Among 10 crystals that contain cobalt, the search is for a crystal with a maximum atomic spin moment of 1.38 μB, allowing 0.02 μB. Each candidate's maximum atomic spin moment is computed in turn with SCAN in GPAW 26.7.0. The geometries were not optimised in these calculations but taken from an earlier relaxation with PBE. Each candidate's density of states near the Fermi level is known from earlier work of this kind and is shown in the following table.

```
candidate     structure  DOS within 0.2 eV of the Fermi level (states/eV per atom)
AlCoCu     half-Heusler                                                       1.06
TiCo          CsCl type                                                       0.53
AlCoAg             P3m1                                                       0.45
CoBC              P-6m2                                                       0.32
Li2HfCoP2         P-4m2                                                       0.24
VFeCoGe           F-43m                                                       0.27
CoNiSi2            Pmm2                                                       0.23
Al3CoNiIr          P3m1                                                       0.28
AlCoNi             P3m1                                                       0.77
FeCo          CsCl type                                                       0.34
```

In crystals that contain cobalt, as earlier calculations show, a higher density of states near the Fermi level mostly coincides with a larger maximum atomic spin moment. The search takes this tendency as its guide.

The first candidate is AlCoCu, whose maximum atomic spin moment comes out as 1.64 μB. Since the value is too high, the next candidate should have a lower density of states near the Fermi level. AlCoNi, with 0.77 states/eV per atom, gives 1.66 μB. The outcome for AlCoNi runs against the rule of thumb and takes the value away from the target. Other factors besides the density of states near the Fermi level must play a part, and the search continues. With the value above the target, TiCo is chosen for its lower density of states near the Fermi level of 0.53 states/eV per atom. Its result is 1.38 μB. This crystal fulfils the requirement, and no further candidates need to be examined.